Which of the nitrogen-doped crystals has the wanted gap between filled and empty levels

We look among 11 nitrogen-doped crystals for one with a gap between filled and empty levels of 0.375 eV, within 0.020 eV. Each candidate is calculated separately with PBEsol in Quantum ESPRESSO 7.5. Earlier calculations give the change in volume per atom of each candidate, as listed in the table below.

```
candidate    crystal structure                     defect  change in volume (%)
Ba3Sr3P4O16               C2/m  N-doped, cell of 26 atoms                  1.22
Li3NbO4                  I-43m  N-doped, cell of 32 atoms                  0.70
SiB3                      Imma  N-doped, cell of 32 atoms                 −1.06
CsO                       Immm  N-doped, cell of 32 atoms                  0.56
MnO                       R-3m  N-doped, cell of 28 atoms                 −1.59
BaSrTi2O6                 I4mm  N-doped, cell of 40 atoms                  0.22
NiO                       R-3m  N-doped, cell of 28 atoms                 −0.62
ScInSi2O7                   C2  N-doped, cell of 33 atoms                  0.62
Zn6Se5S                     Cm  N-doped, cell of 24 atoms                 −5.56
CrBO3                     R-3c  N-doped, cell of 40 atoms                 −0.32
VO2                       Pnma  N-doped, cell of 24 atoms                 −0.34
```

Earlier results for nitrogen-doped crystals show that those with a larger change in volume per atom mostly have a larger gap between filled and empty levels. We use this to decide which candidate to try next.

1. Our first candidate, N-doped MnO, gives 0.000 eV.
2. The result is below target, so N-doped Ba3Sr3P4O16, with a larger change in volume per atom of 1.22 %, is next. It gives 0.420 eV.
3. A straight line through the last two results puts the target at a change in volume per atom of about 0.92 %. Of the crystals left, N-doped Li3NbO4 comes nearest (0.70 %), and it gives 0.333 eV.

After three runs, we can close the search without a hit. The results and the guiding rule place the wanted change in volume per atom between 0.70 % and 1.22 %, and no remaining candidate lies there. The nearest value we found belongs to N-doped Li3NbO4, with 0.333 eV.